### LaAl2BiO6 (P4_2/mcm): choice of pressure for a target volume per atom

This entry looks for the pressure at which LaAl2BiO6 (P4_2/mcm) has a volume per atom of 10.12 Å³, within 0.04 Å³. The runs use r2SCAN in the unnamed plane-wave code. Calculations can be run at 0, 4, 8, 12 and 16 GPa and at no other settings.

At 0 GPa, the first result is 10.81 Å³. The last result was too high. The choice of the next setting follows from the fact that pressure lowers the volume per atom. That setting is 4 GPa. It yields 10.61 Å³. A linear estimate from the last two runs puts the target near 13.8 GPa. The run is made at 12 GPa, the closest available setting. The result is 10.26 Å³. By a straight line through the last two results, the target lies at about 15.2 GPa. 16 GPa is the nearest setting that can be used. It gives 10.10 Å³. The result meets the target within the tolerance. No further runs are needed.